The question is at which shear strain between [110] and [001] the band gap of GaN (zinc blende) reaches 1.73 eV, to within 0.01 eV. Calculations with the unnamed plane-wave code at the PBEsol+D3(BJ) level are used to answer it. Calculations are, however, available only at 0, +1.5, +3 and +4.5 %, so the answer must be drawn from these settings alone.

A first calculation at 0 % produces 1.81 eV. At the extreme setting tried first, the value came out too high. This leaves only the settings on one side of it, and of these +1.5 % is the next to be tried, yielding 1.75 eV. Since the previous step fell short, the setting is advanced to +3 %, where the result is 1.69 eV. No setting meets the requirement. The target of 1.73 eV lies between the results for +1.5 % and +3 %, which are neighbouring settings, but neither result is within the tolerance. The closer of the two is +1.5 %, with 1.75 eV. Linear interpolation between them reaches the target at about +2.0 %.